Our goal is a minimum direct gap of 1.631 eV, within 0.100 eV, among 10 crystals that contain magnesium. We run r2SCAN in VASP 6.6.1 on one candidate at a time. The crystal structures had been relaxed with PBEsol before these calculations. Before starting, here is the mean atomic mass of every candidate, taken as known.

```
candidate          mean atomic mass (u)
MgCd3HgS5 (R3m)                      72
Mg4ZnCdO6 (P-3m1)                    31
MgHgTeSe (R3m)                      108
Mg3CdO4 (Cm)                         31
CaMgC2O6 (R-3)                       18
Mg3Cd2O5 (I-4m2)                     38
MgZn4O5 (I-4)                        37
MgCd2Se3 (P3m1)                      81
Mg3ZnO4 (R-3m)                       25
MgAlInO4 (R3m)                       33
```

Among crystals that contain magnesium, a higher mean atomic mass mostly goes with a smaller minimum direct gap, according to earlier results. That helps us decide which candidate to try.

Our first candidate, Mg3CdO4, gives a minimum direct gap of 2.076 eV. That is too high, so we move to a crystal with a higher mean atomic mass: Mg3Cd2O5, at 38 u. It gives 1.354 eV. Too low. We pick MgAlInO4, whose mean atomic mass is lower at 33 u, and obtain 3.524 eV. We are above the target. The next crystal, MgZn4O5, has a higher mean atomic mass (37 u) and gives 1.668 eV. MgZn4O5 meets the target with 1.668 eV, after four runs.